Which biaxial strain in the (0001) plane gives InSe (P-6m2) a density of 5.485 g/cm³, within 0.020 g/cm³? This is found by calculation, with PBE+D3(BJ) in GPAW 26.7.0. The available settings are -3, -1.5, 0, +1.5 and +3 %, and no others.

A first run is made at 0 %. It gives 5.542 g/cm³. So far the result is too high. It is known that stretching a crystal usually lowers its density. The search therefore moves to +1.5 %, which gives 5.444 g/cm³. No setting meets the tolerance. The target of 5.485 g/cm³ lies between the results for 0 % and +1.5 %, which are neighbouring settings, but neither is close enough. The nearer is +1.5 %, at 5.444 g/cm³. A straight line between the two results reaches 5.485 g/cm³ at about +0.9 %.